## Finding the biaxial strain in the (0001) plane that gives LiCuS (P6_3/mmc) a set mean nearest-neighbour distance

The task: find the biaxial strain in the (0001) plane that gives LiCuS (P6_3/mmc) a mean nearest-neighbour distance of 2.4570 Å, within 0.0030 Å. We calculate with r2SCAN in the unnamed plane-wave code. Only a fixed set of settings is available: 0, +1, +2 and +3 %.

The first run, at 0 %, gives 2.4206 Å. Here stretching a crystal usually moves its atoms apart. Our result is too low, so +1 % is the sensible next step. It yields 2.4381 Å.

A straight line through the last two runs reaches the target at about +2.1 %. The nearest available setting is +2 %. It gives 2.4555 Å. We are within the tolerance now, and the search stops after three runs.

Here are all the runs in order.

```json
[
  {"strain (%)": 0, "mean nearest-neighbour distance (Å)": 2.4206},
  {"strain (%)": 1, "mean nearest-neighbour distance (Å)": 2.4381},
  {"strain (%)": 2, "mean nearest-neighbour distance (Å)": 2.4555}
]
```